### Setting the in-plane stress of Al3Cu4 (C2/m) by biaxial strain in the (001) plane

The goal is the biaxial strain in the (001) plane at which Al3Cu4 (C2/m) has an in-plane stress of 1.30 GPa, to within 0.02 GPa. Each run uses PBEsol in VASP. Only -2, -1, +1 and +2 % are open to calculation.

The first setting tried is -2 %. It yields -4.22 GPa.

The result is too low, and more stretching needs more tensile stress. So +1 % is the next setting. It yields 1.25 GPa.

The direction was right, the step too small. Next is +2 %, which gives 1.30 GPa.

This is within the tolerance. The search ends.